Here we want to know what biaxial strain in the (001) plane brings the strain normal to the plane of K2SiPbTe4 (C2/m) to 0.96 %, within a tolerance of 0.09 %. Each step is a calculation with MACE-MPA-0 using MACE 0.3.16. Keep in mind that runs can only be done at the following settings: -1.5, -0.75, +0.75 and +1.5 %.

As a first run, we take +1.5 %. This gives −0.86 %. So far the value is too low. Since a crystal that is stretched in a plane usually gets thinner across it, the next setting should lie on the side this points to, so we try −0.75 %. It gives 0.46 %.

A straight line through the last two runs reaches the target at about −1.60 %. The nearest available setting is −1.5 %, which gives 0.96 %. That is within the tolerance of the target, so the search is finished.